Find the biaxial strain in the (11-20) plane that brings the minimum direct gap of Ba2TeO (R-3m) to 1.22 eV within 0.01 eV. Calculations use LDA in GPAW 26.7.0. The geometries used here come from relaxations with PBE. The available settings are -0.75, 0, +0.75 and +1.5 %. Runs cannot be performed anywhere else.

A first calculation at 0 % yields 1.36 eV.

The result is too high. To find the direction a second run is needed: at +1.5 % it gives 1.23 eV.

This falls within the tolerance, which ends the search.